Which of 11 crystals that contain carbon has an effective hole mass of 2.0 mₑ, within 0.1 mₑ? Candidates are calculated one by one with r2SCAN+D3(BJ) in the unnamed plane-wave code.

The band gap of every candidate is known from earlier calculations and listed below.

```
candidate,band gap (eV)
H4SeCN2 (Pmc2_1),3.2
ZrSiC2 (P6_3mc),1.1
H4C8N (P-1),1.5
H8C16S3 (P2_12_12_1),3.0
NbBiC2 (P6_3mc),0.6
GeC (P3m1),2.4
H16C11S2 (P-1),1.8
HgH4C3Br2N (P-1),2.8
H3C3S (P2_1/c),1.6
H3Se2C4NO (P-1),0.8
H3C4S2NO (P-1),1.3
```

For crystals that contain carbon, a larger band gap has mostly come with a larger effective hole mass in earlier results, and the choice uses this.

To begin, H3Se2C4NO was calculated. It gives 0.5 mₑ. To bring the value up, the next candidate has a larger band gap: H16C11S2 (1.8 eV). It returns 2.0 mₑ. That matches 2.0 mₑ within the tolerance, so this is the crystal.